At which biaxial strain in the (001) plane does Ge3SnSe4 (Pm) attain a minimum direct gap of 0.862 eV, within 0.007 eV? The question was addressed by a series of rev-vdW-DF2 calculations in Quantum ESPRESSO. Runs can be carried out at -1.5, 0, +1.5 and +3 % and at no other settings.

Starting at +3 % gave 0.877 eV.

The first run was made at the extreme end of the available settings, and its result was too high. Only settings on one side therefore remain, and +1.5 % was taken next. It gave 0.841 eV. Neither +1.5 % nor +3 % gives a result within the tolerance of the target, although 0.862 eV lies between the two. No further settings are available between them. The best result is 0.877 eV, obtained with +3 %, and the target corresponds to about +2.4 % on a straight line between the two results.